Step by step: screening crystals that contain indium for their mean nearest-neighbour distance

Here we search 11 crystals that contain indium for one with a mean nearest-neighbour distance of 2.6573 Å, with a tolerance of 0.0200 Å. Each step is a PBEsol calculation in SIESTA for a single candidate. We already have the mean atomic mass for all the candidates, as listed here.

```
candidate        structure  mean atomic mass (u)
In2CdGeSb4           I-42m                   113
In3BP4                Pmmm                    60
In4Ni3Cu2Ag2Pd5         Cm                    94
AlInP2                P3m1                    51
AlInAsP               P3m1                    62
AlGaIn5BP8              Pm                    58
Sr2TaInO6             C2/m                    57
In8CdPd               C222                   114
In3CuTe2S3           P-62m                    84
AlIn4Sb3N2             R3m                    88
ZnIn4CdO8            F-43m                    55
```

A useful pattern from earlier results: among crystals that contain indium, a higher mean atomic mass mostly comes with a larger mean nearest-neighbour distance. We will use this as a guide.

The first candidate is In3CuTe2S3, and its mean nearest-neighbour distance comes out as 2.4413 Å.

We are below the target, so we go to In2CdGeSb4, whose mean atomic mass of 113 u is higher. This gives 2.7368 Å.

We are above the target, so we go to In4Ni3Cu2Ag2Pd5, whose mean atomic mass of 94 u is lower. This gives 2.6664 Å.

This is within the tolerance of the target, so this crystal is the one we were looking for.